This memo describes a search among 13 crystals that contain tellurium for one with an effective hole mass of 0.571 mₑ, within 0.020 mₑ. Candidates are calculated one by one with HSE06 in VASP. The following table summarises the minimum direct gap of the candidates, taken from earlier calculations.

| candidate | structure | minimum direct gap (eV) |
|---|---|---|
| Mg2AlCuTe4 | I-42m | 2.5 |
| MgBeHg2Te4 | P3m1 | 1.0 |
| LiAlCd2Te4 | I-42m | 2.4 |
| ZnTe | zinc blende | 2.2 |
| Li3NbTe3Se | R3m | 2.7 |
| Be4Te3Se | P-4m2 | 2.6 |
| AlGaCu2Te4 | Pc | 1.5 |
| GaBiTeO6 | P312 | 3.8 |
| MgHg2Te3 | P3m1 | 0.6 |
| AlCuTe2 | I-42d | 2.2 |
| Mg5TeSe4 | I4/m | 2.4 |
| KLiCdTe2 | I-4m2 | 2.2 |
| AlAuTe2 | I-42d | 1.1 |

The selection relies on a trend seen in earlier results for crystals that contain tellurium: those with a larger minimum direct gap mostly have a larger effective hole mass.

The search begins with AlCuTe2. Its effective hole mass is calculated as 0.334 mₑ. With the result too low, a candidate with a larger minimum direct gap is selected, namely Be4Te3Se at 2.6 eV. It yields 0.303 mₑ. Against the expected tendency, Be4Te3Se gives a result further from the target. The minimum direct gap evidently does not determine the outcome on its own, and the search proceeds. To raise the result, the next crystal has a larger minimum direct gap: GaBiTeO6, at 3.8 eV. Its calculation gives 0.559 mₑ. This crystal matches the target of 0.571 mₑ within the tolerance. The search ends after three runs.